The question is at which biaxial strain in the (010) plane the volume per atom of Cs2HgCl4 (P2_1) reaches 35.1 Å³, within 0.1 Å³. We answer it with PBEsol calculations in VASP 6.6.1. Only -1.6, -0.8, 0, +0.8 and +1.6 % are possible settings for a run here.

Starting from 0 %, we obtain 35.8 Å³. So far the result is too high. The physics helps here: stretching a crystal usually gives it more volume. Following that, we run -1.6 % and obtain 35.1 Å³. That meets the target: -1.6 %, with 35.1 Å³, after two runs.